Target: a density of 2.78 g/cm³ (within 0.40 g/cm³) among 12 crystals of space group P6_222. Candidates are calculated one at a time with CHGNet 0.3.0 using the chgnet package. Each candidate with its known mean atomic mass:

```json
[
  {"candidate": "WSi2", "mean atomic mass (u)": 80.0},
  {"candidate": "BeF2", "mean atomic mass (u)": 15.7},
  {"candidate": "MgF2", "mean atomic mass (u)": 20.8},
  {"candidate": "TaGe2", "mean atomic mass (u)": 108.7},
  {"candidate": "ZnF2", "mean atomic mass (u)": 34.5},
  {"candidate": "SiO2", "mean atomic mass (u)": 20.0},
  {"candidate": "TiO2", "mean atomic mass (u)": 26.6},
  {"candidate": "MoSi2", "mean atomic mass (u)": 50.7},
  {"candidate": "TaSi2", "mean atomic mass (u)": 79.0},
  {"candidate": "NbGa2", "mean atomic mass (u)": 77.5},
  {"candidate": "WSn2", "mean atomic mass (u)": 140.4},
  {"candidate": "CrSi2", "mean atomic mass (u)": 36.1}
]
```

In earlier results for crystals of space group P6_222, those whose mean atomic mass is higher mostly have a higher density. The selection follows this rule, restricted to crystals of space group P6_222.

MgF2 comes first and gives 1.58 g/cm³.

This is too low, so a crystal with a higher mean atomic mass is next: ZnF2, with 34.5 u. It gives 2.56 g/cm³.

This crystal is the one sought, and the search ends after two runs.